We wanted to find the biaxial strain in the (001) plane at which Ta3Nb3Si4 (Amm2) had a density of 9.800 g/cm³, give or take 0.020 g/cm³. For that we ran r2SCAN in VASP. Only the settings -1.6, -0.8, 0, +0.8 and +1.6 % are admissible for the calculations.

We started at -0.8 % and got 9.889 g/cm³.

Since stretching a crystal usually lowers its density, and our value was too high, we went to 0 % next. It came out at 9.789 g/cm³.

That met the target. At 0 % we had 9.789 g/cm³, close enough to 9.800 g/cm³, after two runs.